Target: a work function of 4.829 eV, within 0.050 eV, among 14 films that contain silicon. Each candidate is calculated in turn using PBEsol in VASP 6.6.1.

Below is the mean nearest-neighbour distance of each candidate, taken from earlier calculations.

```
candidate,crystal structure,film,mean nearest-neighbour distance (Å)
CaSi2(11-20),R-3m,7.7 Å,2.5104
TiPdSi2(110),Pmc2_1,8.8 Å,2.4537
VNi2Si3(111),–,"12 Å, V at the surface",2.3000
WMo2Si6(001),C222,13.2 Å,2.5063
Re2SiGe(100),P2_1,4.8 Å,2.4457
Si2Sn(110),I4/mmm,4.7 Å,2.6085
Co3NiSi4(001),–,"9 Å, Ni at the surface",2.2884
CoPtSiGe(100),P2_1,14.3 Å,2.3544
LaYSi(100),I4/mmm,6.7 Å,3.0027
VWSi3Ge(010),Amm2,4.5 Å,2.4855
Pt2SiGe(010),P2_1/m,7.3 Å,2.3967
VCoNiSi3(11-20),R3m,5.7 Å,2.2706
Ta2Si3Ge(010),Amm2,9.3 Å,2.6384
TaNbWSi6(001),–,"13 Å, W at the surface",2.5422
```

For films that contain silicon, earlier data link a larger mean nearest-neighbour distance to a smaller work function in most cases, and this steers the selection. Candidate one is TaNbWSi6(001): 4.561 eV. That is too low. The next candidate has a smaller mean nearest-neighbour distance: Re2SiGe(100) (2.4457 Å), which gives 4.812 eV. This crystal is the one sought, and the search ends.